MgHg3O4 (P3m1): choosing the share of O replaced by S to obtain a given volume per atom

The question is at which share of O replaced by S the volume per atom of MgHg3O4 (P3m1) reaches 19.995 Å³, to within 0.400 Å³. Calculations with the unnamed plane-wave code at the PBEsol level are used to answer it. Calculations are, however, available only at 0, 25, 50, 75 and 100 %, so the answer must be drawn from these settings alone.

The calculation at 100 % returns 24.662 Å³.
At the extreme setting tried first, the value came out too high. This leaves only the settings on one side of it, and of these 50 % is the next to be tried, yielding 19.804 Å³.
With the target met to within the tolerance, nothing further is required.
By interpolation, the setting that gives precisely 19.995 Å³ is about 52.0 %.